Here 14 crystals that contain selenium are screened for a minimum direct gap of 2.10 eV, within 0.07 eV. The minimum direct gap of each candidate is computed separately with PBE in FLEUR. The structures were not relaxed at the level used here. They were relaxed beforehand with PBEsol. The candidates and their known mean atomic masses are listed below.

```
candidate             mean atomic mass (u)
ZrPbSeO2 (P4/mmm)                     81.9
Y2SeO2 (I4/mmm)                       57.8
Mg4Se3S (P-43m)                       45.8
MgZn2Se2S (I-4m2)                     57.5
SrZrSeO2 (P4/mmm)                     58.0
ZnCdSe2 (R3m)                         83.9
Cd3PbTe2Se2 (Cm)                     119.7
Mg3Te2Se (P3m1)                       67.8
Cd4TeSe3 (P3m1)                      101.8
Na2Se (antifluorite)                  41.7
NaSbTeSe (R3m)                        87.8
SrLi4Se2I2 (P4/mmm)                   58.6
MgPbSe2 (R-3m)                        97.4
Mg4Te3Se (P-4m2)                      69.9
```

The choice of candidates rests on earlier results for crystals that contain selenium. In these, the minimum direct gap is mostly smaller where the mean atomic mass is higher.

Beginning with Mg4Se3S, the calculated minimum direct gap is 2.76 eV.

The result is above the target. The next candidate, Mg3Te2Se, has a higher mean atomic mass of 67.8 u and gives 1.92 eV.

A straight line through the last two points indicates a mean atomic mass of about 63.1 u, and SrLi4Se2I2, whose mean atomic mass of 58.6 u is the nearest among the rest, returns 2.10 eV.

This crystal is therefore the one that was sought.